Target: a volume per atom of 15.90 Å³ for BaMo2Se2O11 (Cmc2_1), within 0.02 Å³. Setting varied: biaxial strain in the (010) plane. Each run is calculated with optB88-vdW in CP2K 2026.2. Calculations can be performed at 0, +0.75, +1.5 and +2.25 % only.

At 0 %, the first run yields 15.71 Å³. The current value is too low. Since stretching a crystal usually gives it more volume, the next run uses +0.75 %, which gives 15.80 Å³. Drawing a straight line through the last two results puts the target near +1.58 %. The next run uses +1.5 % and gives 15.90 Å³. The target of 15.90 Å³ is met within the tolerance after three runs.